Si5Ge (Imm2): finding the pressure that gives the wanted lattice parameter b

At what pressure does the lattice parameter b of Si5Ge (Imm2) come to 11.42 Å within 0.01 Å? I determined this with LDA calculations in CP2K. The available runs cover 0, 2, 4, 6 and 8 GPa and nothing in between.

The run at 0 GPa comes out at 11.49 Å.

At this point the value was too high, and it is known that pressure usually shortens the lattice parameters. Following that, I tried 4 GPa, which gave 11.34 Å.

By a linear estimate from the last two runs, the target lies near 1.9 GPa. I run the closest available setting, 2 GPa, and get 11.42 Å.

This lies close enough to the target of 11.42 Å, and I stopped after three runs.

I list the runs below in the same order as I carried them out.

```
pressure (GPa)  b (Å)
0               11.49
4               11.34
2               11.42
```